Search over biaxial strain in the (001) plane for the volume per atom of Ni3Te2 (P2_1/m)

Which biaxial strain in the (001) plane brings the volume per atom of Ni3Te2 (P2_1/m) to 16.84 Å³, within 0.02 Å³? PBEsol calculations in GPAW are made at several settings to find out. Runs are available only at -0.5, 0, +0.5 and +1 %.

Starting at 0 % gives a value of 16.64 Å³.

It is known that stretching a crystal usually gives it more volume. The value so far being too low, +1 % was chosen next and gave 16.84 Å³.

The value is close enough to the target, so no further run is needed. The search took two runs.